So, for TiTa2VC4 (P2/m), we're looking for the biaxial strain in the (001) plane where the density comes out at 9.99 g/cm³, within 0.02 g/cm³. Each run is a PBEsol calculation in Quantum ESPRESSO. Our options for the calculation are 0, +1, +2 and +3 %. Any answer has to be one of these.

The first run, at 0 %, gives 10.39 g/cm³. So far the result is too high. We know that stretching a crystal usually lowers its density. That points us to +1 %, which comes out at 10.25 g/cm³. A straight line through the last two runs hits the target at about +2.9 %. The nearest available setting is +3 %, and there we get 9.98 g/cm³. Close enough to 9.99 g/cm³, and the search ends after three runs.